Goal: find, among 12 crystals that contain vanadium, a crystal whose formation energy is -0.599 eV/atom give or take 0.040 eV/atom. Method: PBE, code: CP2K 2026.2, one crystal per run.

For every candidate we already know the mean atomic mass. It is listed below.

```
candidate         mean atomic mass (u)
V6RuGe (Pm-3)                     59.9
HfTi2VO8 (Pm)                     37.8
VB2 (P6/mmm)                      24.2
VPt2 (Immm)                      147.0
Ti3VSi4 (Pmmm)                    38.4
Ta4V3C7 (R-3m)                    68.6
VAlOs2 (Heusler)                 114.6
V3Ga3N8 (P-6)                     33.9
HfVW (Imma)                      137.8
VN (NiAs type)                    32.5
Sc3V3N8 (P-6)                     28.6
VWGe4 (P4/mmm)                    87.6
```

To pick candidates we lean on earlier results for crystals that contain vanadium: those with a higher mean atomic mass mostly have a higher formation energy. The first candidate is HfTi2VO8. Its formation energy comes out as -2.961 eV/atom. Below target, so we go to VPt2, whose mean atomic mass is higher at 147.0 u. Result: -0.560 eV/atom. The result lies within the tolerance, so this crystal is the one we wanted.